The question addressed was at what thickness of a film with (11-20) faces the minimum direct gap of GeSe (R3m) would be 0.684 eV, with a tolerance of 0.030 eV. It was answered by a series of PBEsol calculations in GPAW 26.7.0. Only the settings 3.9, 7.8, 11.7 and 15.7 Å were accessible to the calculations.

The first run, at 3.9 Å, gave 1.122 eV. Because the opening run sat at an extreme of the range and its result exceeded the target, the search continued from the one side left open. Setting 7.8 Å was tried next and yielded 0.755 eV. The direction of the last step was correct, but the target had not yet been reached. A run at 11.7 Å gave 0.675 eV. This value satisfied the tolerance set for the target, and the search finished after three runs in total.